This section searches 11 crystals of space group I4/mmm for one with a density of 4.974 g/cm³ within 0.200 g/cm³. Each candidate's density is calculated in turn with PBE, using VASP 6.6.1.

The search is guided by the mean atomic mass, which is already known for all candidates:

\begin{tabular}{lr}
\hline
candidate & mean atomic mass (u) \\
\hline
SnBi4 & 190.93 \\
CrSi2 & 36.06 \\
MgAl2 & 26.09 \\
Sr4P2O & 61.20 \\
YGaIn2N4 & 55.54 \\
TiGa2 & 62.44 \\
Na4MgTe2Br2 & 59.03 \\
Ag2Se & 98.24 \\
Eu2CuO4 & 61.64 \\
TiAl2Co2 & 43.94 \\
Pb5Te4Se & 162.54 \\
\hline
\end{tabular}

Among crystals of space group I4/mmm, a higher mean atomic mass has mostly gone with a higher density in earlier results. This trend is used to choose which candidate to try.

Starting with MgAl2 gives a density of 2.366 g/cm³. This is too low, so a crystal with a higher mean atomic mass comes next: TiGa2, whose mean atomic mass is 62.44 u. It gives 6.269 g/cm³. Linear estimate from the last two results: mean atomic mass about 50.38 u. Closest remaining candidate: YGaIn2N4, at 55.54 u. Result: 7.196 g/cm³. YGaIn2N4 does not follow the expected trend: its result is further from the target. The mean atomic mass alone is therefore not a reliable guide, and the search carries on. Since the result is above the target, CrSi2 is chosen next for its lower mean atomic mass of 36.06 u. Its result is 5.029 g/cm³. That matches the target of 4.974 g/cm³ to within tolerance, so this crystal is the one sought, found after four runs.